### Searching films with (11-20) faces for a chosen ionisation energy

The search covers 15 films with (11-20) faces, looking for one with an ionisation energy of 5.312 eV, within 0.080 eV. Each candidate is calculated separately with LAK in VASP. Before these calculations, the crystal structures were relaxed with r2SCAN. The table shows the band gap for every candidate, taken from earlier calculations.

| candidate | crystal structure | film | band gap (eV) |
|---|---|---|---|
| AlInSbP(11-20) | P3m1 | 6.4 Å | 1.2 |
| Al5As3P2(11-20) | R3m | 7.9 Å | 1.8 |
| Al2GaAs2P(11-20) | P3m1 | 7.9 Å | 1.7 |
| AlSb(11-20) | wurtzite | 4.4 Å | 1.8 |
| HgPbS2(11-20) | R3m | 4.1 Å | 2.3 |
| SrGaSiH(11-20) | P3m1 | 8.3 Å | 0.8 |
| ZnHgSeS(11-20) | P3m1 | 8.1 Å | 1.9 |
| RbAsF6(11-20) | R-3 | 11.4 Å | 6.6 |
| Al3GaBiAs3(11-20) | R3m | 10.3 Å | 0.8 |
| AlIn2Sb3(11-20) | P3m1 | 9.1 Å | 1.1 |
| GaBP2(11-20) | R3m | 7.1 Å | 1.2 |
| Cd2TeS(11-20) | R3m | 8.7 Å | 1.9 |
| Cs2PtC2(11-20) | P-3m1 | 11.5 Å | 0.9 |
| Al2PN(11-20) | R3m | 3.5 Å | 3.2 |
| Cs3BrCl2(11-20) | P-3m1 | 9.9 Å | 4.4 |

Among films with (11-20) faces, a larger band gap has mostly gone with a higher ionisation energy in earlier results, and the search uses this to pick candidates.

The search starts with Al3GaBiAs3(11-20), whose ionisation energy turns out to be 4.784 eV. The result lies below the target. We move to a crystal with a larger band gap, AlInSbP(11-20) (1.2 eV), and get 5.351 eV. This crystal meets the target, and the search stops here.